A screen of crystals of four elements for a chosen bulk modulus

Among 16 crystals of four elements, we looked for one with a bulk modulus of 183 GPa, within 7 GPa. The bulk modulus was calculated with PBE in the unnamed code, candidate by candidate. The formation energy of every candidate was already known from earlier calculations. Here they are.

| candidate | structure | formation energy (eV/atom) |
|---|---|---|
| HfTiPb2O6 | P4/mmm | -2.3596 |
| Hf2Si2PBr | P4mm | -0.7129 |
| Sr2TiSnO6 | P4/mmm | -2.6362 |
| Ge3PbTeSe3 | Cm | -0.2245 |
| Zr2As3PS12 | Pm | -0.5170 |
| In3BAs2P2 | R3m | 0.0178 |
| ZrAsPS6 | Pm | -0.5723 |
| Y2Sc3GaN6 | R3 | -1.3986 |
| Sc2InCuO4 | P-6m2 | -2.4016 |
| AlGaTeO6 | P-42_1m | -1.7609 |
| Ti4SN4O | Cm | -1.5312 |
| CdHgTeS | P3m1 | -0.2896 |
| ZnCdSiS4 | Imma | -0.5006 |
| GaBPN | P3m1 | -0.3903 |
| GaInBiP | R3m | -0.1021 |
| LuYAl2O6 | Imm2 | -3.2401 |

Earlier results for crystals of four elements showed a pattern. Those with a higher formation energy mostly had a lower bulk modulus. This guided the choice. Hf2Si2PBr was calculated first. The bulk modulus was 80 GPa. Below the target. A crystal with a lower formation energy was needed. We took Sc2InCuO4 (-2.4016 eV/atom), which gave 121 GPa. The value fell short, so we moved to a lower formation energy. LuYAl2O6, at -3.2401 eV/atom, gave 186 GPa. That was within the tolerance, so this crystal was the one sought. No more crystals were tried.